# Finding the biaxial strain in the (100) plane that gives HfTi2VO8 (Cmm2) the wanted in-plane stress

We want the biaxial strain in the (100) plane that brings the in-plane stress of HfTi2VO8 (Cmm2) to -4.262 GPa, allowing 0.600 GPa either way. Calculations with PBEsol in GPAW settle this. Calculations are only available at the following settings: -1, -0.5, +0.5 and +1 %.

At +0.5 %, the first run gives 2.624 GPa.

So far the result is too high. We know that more stretching needs more tensile stress, and that points the search toward -1 %. The run with -1 % gave -5.945 GPa.

Drawing a straight line through the last two results puts the target at about -0.71 %. We run at -0.5 %, the closest setting available, and get -2.900 GPa.

The target of -4.262 GPa lies between the results for -1 % and -0.5 %, which are neighbouring settings, but neither is within the tolerance. The closer one is -0.5 %, with -2.900 GPa. A straight line between the two results reaches the target at about -0.72 %.